Target: a lattice parameter a of 4.431 Å for ZrTaCu2 (P4mm), within 0.003 Å, to be reached by adjusting the pressure. Runs use EAM in LAMMPS. The settings open to us are limited to 0, 2, 4 and 6 GPa.

Run one is at 0 GPa and gives 4.475 Å. Pressure usually shortens the lattice parameters. With the current value too high, that points to 4 GPa, which gives 4.431 Å. The run at 4 GPa gives 4.431 Å, which meets the target. Total: two runs.